## Comparing crystals that contain yttrium against a target elastic constant C44

The aim is to find, among 8 crystals that contain yttrium, a crystal with an elastic constant C44 of 20.0 GPa within 4.0 GPa. Candidates are calculated one after another with MACE-MPA-0+D3(BJ) in MACE 0.3.16.

The table lists the volume per atom of each candidate, taken from earlier calculations.

```
candidate        volume per atom (Å³)
YScN2 (P-4m2)                    16.1
YBiS2O (P4/nmm)                  21.1
Y2GaInO6 (R3)                    13.0
Y2AlInN4 (R3m)                   12.5
YScInN3 (P3m1)                   12.8
YSc3AlN5 (R3m)                   11.2
YSc2InN4 (R3m)                   12.4
KYSi2O6 (I-42m)                   9.4
```

Earlier results for crystals that contain yttrium show that those with a larger volume per atom mostly have a lower elastic constant C44. This guides the choice of candidates. First in line is YScInN3, with a calculated value of 97.1 GPa. Too high. A larger volume per atom should help, so YScN2 (16.1 Å³) comes next and yields 45.2 GPa. To bring the value down, the search moves to a larger volume per atom. With 21.1 Å³, YBiS2O is chosen, and it gives 17.7 GPa. With this result, the search has found its crystal after three runs.